Among 12 crystals of space group Immm that contain selenium, a crystal is sought whose lattice parameter a is 3.99 Å, to within 0.03 Å. For this purpose the lattice parameter a is calculated candidate by candidate with PET-OMAD-S using UPET. The candidates are listed below together with their mean atomic mass, which is already known.

```
candidate   mean atomic mass (u)
Sn3Se2S                    91.02
Pb3Se2S                   135.27
GaIn3Te3Se                109.49
Pb3TeSe2                  151.19
MgZn2Se3                   65.33
Ca5Se4S                    54.83
Sn3TeSe2                  106.95
Ba3Se2S                   100.33
Pb3SeS2                   127.45
Ge3TeSe2                   83.91
K2PdSe2                    68.51
Pb5SeS4                   124.32
```

For crystals of space group Immm that contain selenium, a higher mean atomic mass has mostly been found to go with a larger lattice parameter a in earlier results, and the choice of the next candidate is guided accordingly.

A value of 4.20 Å results for Pb5SeS4, the first candidate. To lower the result, a crystal with a lower mean atomic mass is required, and GaIn3Te3Se, with 109.49 u, is selected. It gives 5.98 Å. The result for GaIn3Te3Se moved away from the target, contrary to the rule of thumb, so the mean atomic mass evidently does not account for everything. The search is continued. A crystal with a lower mean atomic mass is needed because the last value is too high. The choice falls on MgZn2Se3 (mean atomic mass 65.33 u), which gives 3.76 Å. From a straight line through the two most recent results, a mean atomic mass of about 69.91 u is expected to meet the target. The next candidate is K2PdSe2, whose mean atomic mass of 68.51 u comes closest, and the result is 3.75 Å. The result obtained for K2PdSe2 does not follow the expected trend and moves away from the target. Hence the mean atomic mass is not all that counts, and additional candidates are calculated. To raise the result, a crystal with a higher mean atomic mass is required, and Ge3TeSe2, with 83.91 u, is selected. It gives 4.01 Å. This crystal meets the target of 3.99 Å within the tolerance and is thus the one that was sought. The search required five runs.